Finding the strain along [010] under uniaxial stress that gives AsPN2Cl4 (Cm) a chosen density

The strain along [010] under uniaxial stress is varied until the density of AsPN2Cl4 (Cm), calculated with PBE+D3(BJ) in VASP, lies within 0.01 g/cm³ of 2.36 g/cm³. The choice is limited to 0, +1.5, +3 and +4.5 %, since runs are possible only there.

At 0 %, the first run gives 2.40 g/cm³.
So far the result is too high, and stretching a crystal usually lowers its density. The search therefore continues with +1.5 %, giving 2.37 g/cm³.
This is within the tolerance, so the search ends after two runs.